To find out which share of S replaced by Se gives SrS (rock salt) a maximum zone-centre vibration frequency of 160 cm⁻¹, within 4 cm⁻¹, we carry out a series of PBE calculations in VASP 6.6.1. Calculations are available only at the following settings: 0, 25, 50, 75 and 100 %.

We begin at 0 % and obtain 211 cm⁻¹. Starting at the limit of the range, the first run gave too high a value. The remaining settings all lie on one side of it. Of these, 25 % comes next. Its run gives 193 cm⁻¹. From a linear estimate based on the last two runs, the target should be reached near 71 %. The closest setting we can use is 75 %, and it yields 158 cm⁻¹. This is close enough to 160 cm⁻¹ to end the search, which took three runs in total.